# Searching crystals of four elements for a target mean nearest-neighbour distance

The aim here is to find, among 12 crystals of four elements, one with a mean nearest-neighbour distance of 1.94 Å to within 0.03 Å. Each candidate gets its own PBE calculation in VASP 6.6.1, one after the other. Here is the mean atomic mass of each candidate, which we already know:

| candidate | structure | mean atomic mass (u) |
|---|---|---|
| Al2GaIn2Sb5 | Cm | 96.21 |
| CaZrIr6Si4 | P6/mmm | 116.41 |
| ZrHfGe2O8 | Cm | 45.25 |
| NaAgAuAs | Amm2 | 100.69 |
| AlGa3InN5 | Imm2 | 42.10 |
| Ga3In3SbAs5 | Pm | 87.50 |
| TaNb2VO8 | Cmmm | 45.47 |
| TaVMoC2 | R3m | 70.37 |
| Cu2AuAsSe4 | P-42m | 89.36 |
| Al3Ga2As3P2 | Imm2 | 50.71 |
| Hf2CoPt2Si4 | Imm2 | 102.05 |
| HfV2IrO8 | C2/m | 50.05 |

Among crystals of four elements, a higher mean atomic mass has mostly gone with a larger mean nearest-neighbour distance in earlier results, so that is our guide here.

We began with CaZrIr6Si4, whose mean nearest-neighbour distance comes out at 2.55 Å. To bring the value down to the target, we chose a crystal with a lower mean atomic mass, namely Al3Ga2As3P2 at 50.71 u. The result is 2.42 Å. That is too high, so we moved to a crystal with a lower mean atomic mass: ZrHfGe2O8, at 45.25 u. It gives 1.95 Å. That matches the target of 1.94 Å, so this crystal is our answer and the search is done.